I looked for a crystal among 12 crystals that contain cadmium whose Debye temperature is 155.2 K, allowing 4.0 K either way, using MACE-MPA-0+D3(BJ) in MACE on one candidate at a time. The mean nearest-neighbour distance of each candidate is known from earlier calculations:

| candidate | mean nearest-neighbour distance (Å) |
|---|---|
| CdTe2 (Pa-3) | 2.835 |
| Zn3Cd5S8 (Cm) | 2.409 |
| Zn3Cd2HgS6 (Pm) | 2.393 |
| Zn3Cd5Se8 (Cm) | 2.532 |
| CdHgSeS (P3m1) | 2.592 |
| CdBiBrO2 (P2_1/m) | 2.302 |
| Cd2Bi2BrClO4 (Pm) | 2.281 |
| ZnCd4HgS6 (Pm) | 2.472 |
| InCdSbS (R3m) | 2.620 |
| Mg2Zn3CdO6 (Cm) | 1.995 |
| CdTe (wurtzite) | 2.835 |
| Mg2CdSeS2 (Cmc2_1) | 2.479 |

I rely on a trend seen in earlier results for crystals that contain cadmium: those with a larger mean nearest-neighbour distance mostly have a lower Debye temperature.

For InCdSbS, the first candidate, I get 175.6 K. To bring the value down I go to a larger mean nearest-neighbour distance: CdTe2 at 2.835 Å gives 155.4 K. So this is the one, found after two runs.